Calculations with PBEsol, carried out in VASP, are used to find the strain along [001] under uniaxial stress at which InCuW2O8 (P2) has a minimum direct gap of 0.743 eV, to within 0.010 eV. At settings other than -2, -1, 0, +1 and +2 %, no runs could be done.

The first run, at +2 %, gives 0.611 eV. Since the search began at an end of the range and the result there is too low, only one side of the range is left to examine. The calculation at 0 % gives 0.682 eV. A linear estimate from the last two results places the target near −1.7 %. The run is made at −2 %, the closest available setting, and yields 0.774 eV. By a linear estimate based on the last two runs, the target lies at about −1.3 %. The next run is therefore at −1 %, with the result 0.723 eV. The search ends without a setting that satisfies the tolerance. The results for −2 % and −1 %, which are neighbours in the available range, enclose the target of 0.743 eV. The closer one belongs to −1 % and equals 0.723 eV. The linear estimate for the target is −1.4 %.